GaN (zinc blende): reaching a target maximum zone-centre phonon frequency without LO shift by varying the strain along [110] under uniaxial stress

Search for GaN (zinc blende): at what strain along [110] under uniaxial stress is the maximum zone-centre phonon frequency without LO shift equal to 545 cm⁻¹, within 1 cm⁻¹? Each run is a PBEsol calculation in VASP 6.6.1. Runs are available only at -2.4, -1.6, -0.8 and 0 %.

At 0 %, the first run gives 534 cm⁻¹. The first run used the setting at the end of the range, and its value was too low. Only settings on one side remain. The next run uses −0.8 % and gives 539 cm⁻¹. A linear estimate from the last two runs puts the target at about −1.76 %. The next run is at −1.6 %, the nearest setting. Result: 545 cm⁻¹. That is close enough to 545 cm⁻¹. Search done after three runs.